**Tuning the volume per atom of VSiC2 (P3m1) by strain along [11-20] under uniaxial stress**

To find the strain along [11-20] under uniaxial stress that gives VSiC2 (P3m1) a volume per atom of 10.773 Å³ (within 0.005 Å³), we ran a series of PBEsol calculations in the unnamed code. Keep in mind that the calculations are available at -1, -0.5, 0, +0.5 and +1 % and at no other settings.

At -1 %, the result is 10.744 Å³. At this point the result is too low. It is known that stretching a crystal usually gives it more volume. Following that, the next run uses 0 %, and the value there is 10.798 Å³. A linear estimate from the last two runs puts the target near -0.46 %. We run at -0.5 %, the closest available setting, and get 10.771 Å³. This is acceptably close to the target of 10.773 Å³, so the search is complete.

Below is the complete list of runs, kept in the order in which they were done.

| strain (%) | volume per atom (Å³) |
|---|---|
| -1 | 10.744 |
| 0 | 10.798 |
| -0.5 | 10.771 |